At what biaxial strain in the (001) plane does the density of La2P (I4/mmm) come to 6.559 g/cm³, within 0.010 g/cm³? To find out, calculations were run with LDA in CP2K 2026.2. Calculations are available only at the settings -2.25, -1.5, -0.75 and 0 %.

Starting at 0 %, the calculation produces 6.519 g/cm³.

The value so far is too low. Since stretching a crystal usually lowers its density, the next run used -0.75 %, which gave 6.585 g/cm³. No setting satisfies the tolerance in this case. The results for -0.75 % and 0 %, which are neighbours among the available settings, bracket the target of 6.559 g/cm³ without either coming close enough. The best of them is -0.75 %, with 6.585 g/cm³. On a straight line between the two results, the target corresponds to about -0.45 %.